To find the biaxial strain in the (001) plane at which Ti3TaSi4 (Pmmm) attains a volume per atom of 15.11 Å³, within 0.03 Å³, we performed a series of PBEsol calculations with Quantum ESPRESSO. Since runs are possible only at 0, +1.5, +3 and +4.5 %, the answer is restricted to these values.

An initial calculation at 0 % yields 14.48 Å³. It is known that stretching a crystal usually gives it more volume. As the current result was too low, this pointed to +1.5 % as the next setting, and the run there gave 14.69 Å³.

Drawing a straight line through the last two points suggests that the target is reached at roughly +4.5 %. At the nearest available setting, +4.5 %, the calculation yields 15.10 Å³. This value lies within the tolerance, so the search was complete after three runs.

All calculations referred to in the preceding paragraphs are gathered in the table below, listed chronologically.

| strain (%) | volume per atom (Å³) |
|---|---|
| 0 | 14.48 |
| 1.5 | 14.69 |
| 4.5 | 15.10 |